Candidates: 8 crystals that contain oxygen. Target: a transverse speed of sound of 2.331 km/s, within 0.090 km/s. Method PBE+D3(BJ), code VASP, one candidate per run.

Earlier calculations give the volume per atom of each candidate:

```
candidate,volume per atom (Å³)
SrO (rock salt),17.2
GeO2 (P4_2/mnm),9.6
Li2MgO2 (P-3m1),8.3
ZnO (P4_2/mnm),12.7
ZnO (wurtzite),12.1
Mg3CdO4 (P-43m),12.9
YBiS2O (P4/nmm),21.0
ZnO (zinc blende),12.1
```

Earlier results for crystals that contain oxygen show that those with a larger volume per atom mostly have a lower transverse speed of sound. This guides the choice.

1. The first candidate is Li2MgO2, with a calculated transverse speed of sound of 5.752 km/s.
2. Too high. The next choice is YBiS2O, whose volume per atom is larger at 21.0 Å³. It yields 2.319 km/s.

This is the crystal that was looked for, after two runs.